We have 11 crystals that contain cadmium and want one with a volume per atom of 12.79 Å³, give or take 0.50 Å³. The volume per atom is obtained from SevenNet-0 calculations in SevenNet, for one candidate after another. For each candidate the mean atomic mass is known in advance, as shown in the following table.

| candidate | structure | mean atomic mass (u) |
|---|---|---|
| Be3CdO4 | Amm2 | 25.43 |
| ScAl2InCd2O8 | Pm | 40.47 |
| In2CdSnO6 | P-6m2 | 55.68 |
| NaLaCd4P4 | P2/m | 73.54 |
| CdAl2O4 | spinel | 32.91 |
| CdHgS2 | Pmn2_1 | 94.28 |
| Cd2SeO | R-3m | 79.95 |
| Al2CdS4 | I-4 | 42.09 |
| Cd2SeS | P4/mmm | 83.96 |
| Zn2CdO3 | Cmc2_1 | 48.53 |
| Zn2CdCo6Si3 | Cmmm | 56.75 |

We choose with a rule drawn from earlier results for crystals that contain cadmium: a higher mean atomic mass mostly means a larger volume per atom.

1. The first candidate is Zn2CdO3, with a volume per atom of 13.78 Å³.
2. The result lies above the target. We therefore move to ScAl2InCd2O8, with a lower mean atomic mass of 40.47 u, and obtain 12.48 Å³.

So this crystal is the answer, matching 12.79 Å³ closely enough.